We seek the biaxial strain in the (0001) plane at which MgGeN2 (P3m1) has a maximum zone-centre phonon frequency without LO shift of 787.04 cm⁻¹ (tolerance 1.00 cm⁻¹). The maximum zone-centre phonon frequency without LO shift is calculated with PBEsol, using VASP 6.6.1. We may carry out runs at 0, +1, +2 and +3 % and at no intermediate or additional settings.

At 0 % the result is 816.74 cm⁻¹.

The first run, at the outermost setting, gave a value that is too high. With that, the search can only move in one direction. Next comes +1 %, with a result of 806.31 cm⁻¹.

A straight line through the two latest results meets the target near +2.8 %, so the next run is at +3 %: 786.92 cm⁻¹.

This is within the tolerance of the target, so the search ends here.